For NiS (NiAs type), the lattice parameter c depends on share of Ni replaced by Cu. Which value gives 5.085 Å, within 0.001 Å? PBEsol calculations in CP2K 2026.2 decide. We may pick from 0, 5.56, 8.33 and 16.67 %. No other setting can be run.

Run one is at 16.67 %. It yields 5.097 Å. The first run used the setting at one end of the range. Its result was too high. Only settings on one side remain, so 5.56 % comes next. It gives 5.089 Å. Draw a straight line through the last two results. It hits the target at about 0.0 %. We run the nearest setting, 0 %, and get 5.085 Å. That is close enough to 5.085 Å. The search stops after three runs.